For Zn3SeS2 (P3m1) we are looking for the biaxial strain in the (0001) plane that gives a mean nearest-neighbour distance of 2.394 Å, with a tolerance of 0.001 Å. The calculations use MACE-MPA-0 in MACE 0.3.16. Keep in mind that runs are possible only at 0, +1.2, +2.4 and +3.6 %, and at no other setting.

At 0 %, our first calculation comes out at 2.382 Å. Here the physics tells us where to go: stretching a crystal usually moves its atoms apart. Our value is too low, so we step to +1.2 % and get 2.388 Å. A straight line through the two most recent points crosses the target at about +2.4 %. Running at the nearest setting, +2.4 %, gives 2.395 Å. That falls within the tolerance, so we are done.